The question addressed here is which strain along [001] under uniaxial stress brings the uniaxial stress of ZrMo2O8 (C2/m) to -0.29 GPa, to within 0.03 GPa, and it is answered by a series of r2SCAN+D3(BJ) calculations with VASP. Only the settings -1.6, -0.8, +0.8 and +1.6 % are admissible in the runs, which means that the search proceeds over these values alone.

Starting at -0.8 %, we obtain -0.13 GPa. As the current result is too high and more stretching needs more tensile stress, the search continues on the side this indicates, with -1.6 %. That run gives -0.30 GPa. The search thus ends at -1.6 %, where the value of -0.30 GPa agrees with the target within the tolerance. It took two runs.